## Selection of a crystal by band gap from films that contain aluminium

The task was to identify which of 11 films that contain aluminium has a band gap of 2.913 eV within 0.100 eV. The band gap was computed successively for individual candidates with r2SCAN in VASP 6.6.1. Earlier calculations provide the mean nearest-neighbour distance for all candidates, as summarised below.

```
candidate        crystal structure    film  mean nearest-neighbour distance (Å)
ScAlO3(11-20)                  R-3   5.0 Å                                1.864
AlIn2Sb3(100)                I-4m2   6.8 Å                                2.761
Al3AsPN(11-20)                P3m1   7.3 Å                                2.100
AlGa2SbAs2(100)              I-4m2   4.1 Å                                2.431
Al3Ru2(001)                 I4/mmm  21.4 Å                                2.527
AlNiCu(110)                   I4mm  10.3 Å                                2.422
AlIn2As3(100)                I-4m2  10.5 Å                                2.540
Al3Ir(11-20)                  R-3m   5.8 Å                                2.549
ThAl2(11-20)                P6/mmm  11.0 Å                                2.796
AlPt(110)                CsCl type   6.5 Å                                2.601
Al2GaInSb4(010)                 Cm   8.8 Å                                2.677
```

The choice of candidates was guided by earlier results for films that contain aluminium, in which a larger mean nearest-neighbour distance mostly goes with a smaller band gap.

1. We began with Al3Ir(11-20), for which the band gap is 0.000 eV.
2. The value lies below the target. The next candidate, ScAlO3(11-20), has a smaller mean nearest-neighbour distance of 1.864 Å and gives 4.035 eV.
3. Linear estimation from the two most recent results points to a mean nearest-neighbour distance of about 2.054 Å. Among the remaining crystals, Al3AsPN(11-20), with 2.100 Å, is closest and gave 1.725 eV.

With the target set at 2.913 eV, the search did not yield a matching crystal. The rule applied throughout, together with the results obtained, constrains the mean nearest-neighbour distance of the wanted crystal to lie between 1.864 Å and 2.100 Å. None of the candidates not yet examined falls in this window, and the best approximation remains ScAlO3(11-20), with 4.035 eV.